Locating a target value of transverse speed of sound among crystals that contain manganese

We sought, among 15 crystals that contain manganese, a crystal with a transverse speed of sound of 1.784 km/s, within 0.070 km/s. The transverse speed of sound was calculated for one candidate at a time with MACE-MPA-0 in MACE 0.3.16.

Known values of mean atomic mass for the candidates are collected in the table below.

<table>
<tr><th>candidate</th><th>mean atomic mass (u)</th></tr>
<tr><td>MnGa2O4 (spinel)</td><td>37</td></tr>
<tr><td>MnFeNi6 (Fm-3m)</td><td>58</td></tr>
<tr><td>MnPtAs (P4_2/mmc)</td><td>108</td></tr>
<tr><td>Li6MnCl8 (Fm-3m)</td><td>25</td></tr>
<tr><td>Mn5NiGeSn (Amm2)</td><td>66</td></tr>
<tr><td>MnHgS2 (Cm)</td><td>80</td></tr>
<tr><td>Mn2Ni9Pt (P4/mmm)</td><td>69</td></tr>
<tr><td>MnFeNi4Pt2 (C2/m)</td><td>92</td></tr>
<tr><td>MnCo3Ni3Pt (P-4m2)</td><td>75</td></tr>
<tr><td>MnSnO3 (R3c)</td><td>44</td></tr>
<tr><td>MnNi5 (Cmmm)</td><td>58</td></tr>
<tr><td>MnCo4W3P4 (Pm)</td><td>81</td></tr>
<tr><td>Mn2In8NiCu (P422)</td><td>96</td></tr>
<tr><td>Mn3Co2IrGe6 (Cmmm)</td><td>76</td></tr>
<tr><td>VMnAs2 (P-3m1)</td><td>64</td></tr>
</table>

For crystals that contain manganese, earlier calculations indicate that the transverse speed of sound is mostly lower where the mean atomic mass is higher. This relation informed the order in which candidates were examined.

The calculation for Li6MnCl8, the first candidate, gives 2.930 km/s. Being above the target, this result points to a higher mean atomic mass. Mn5NiGeSn, with 66 u, was therefore calculated next and gives 2.537 km/s. The value lies above the target. The next candidate, MnFeNi4Pt2, has a higher mean atomic mass of 92 u and yields 2.848 km/s. The result for MnFeNi4Pt2 moved away from the target, contrary to the rule of thumb, so the mean atomic mass is evidently not the only factor. Since the result is too high, a candidate with a higher mean atomic mass was selected, namely MnPtAs (108 u), which gives 1.596 km/s. Since the result is too low, a candidate with a lower mean atomic mass was selected, namely Mn2In8NiCu (96 u), which gives 1.787 km/s. This crystal meets the requirement, and no further candidates were examined.